### Finding the pressure that gives Mo (bcc) a chosen change in volume per atom

Here the change in volume per atom of Mo (bcc) should come out at -2.205 %, within 0.200 %. The unknown is the pressure. We search for it with PBE runs in Quantum ESPRESSO. Calculations can be run at 3, 6, 9 and 12 GPa, and at no other setting.

Run one, at 3 GPa, returns -1.119 %.

Starting at an extreme setting gave a value that was too high. Only one direction is now open. The next run uses 6 GPa and returns -2.177 %.

The target is met, so the search finishes.